The goal is an ionisation energy of 8.991 eV for WO3 (P4/ncc), within 0.006 eV, by adjusting the thickness of a film with (100) faces. The runs below were done with r2SCAN in VASP 6.6.1. The set of settings is fixed at 5.2, 7.9, 10.5 and 13.1 Å, and runs outside that set are not possible.

A first run at 5.2 Å comes out at 8.702 eV. At an end of the range, the first value was too low. There is nothing further out to try, so the search steps inward to 10.5 Å, where the value is 8.977 eV. That moved in the right direction but not far enough. Going further, to 13.1 Å, gives 8.992 eV. So 13.1 Å does the job, giving 8.992 eV. That took three runs altogether.

Below is a summary of the runs discussed so far, listed in the order they were done.

```
thickness (Å)  ionisation energy (eV)
5.2                             8.702
10.5                            8.977
13.1                            8.992
```